# Finding the biaxial strain in the (100) plane that gives HfTiS4 (I-4m2) a chosen band gap

Which biaxial strain in the (100) plane brings the band gap of HfTiS4 (I-4m2) to 0.44 eV, give or take 0.01 eV? Runs with HSEsol in VASP settle it. The atomic positions and cell shapes were taken from r2SCAN relaxations done beforehand. The available runs cover 0, +0.5, +1 and +1.5 % and nothing in between.

We start at +1 % and obtain 0.51 eV. To see which way the value moves after a first result that is too high, we add a run at 0 % and obtain 0.44 eV. The value meets the target of 0.44 eV within the tolerance. The search is complete after two runs.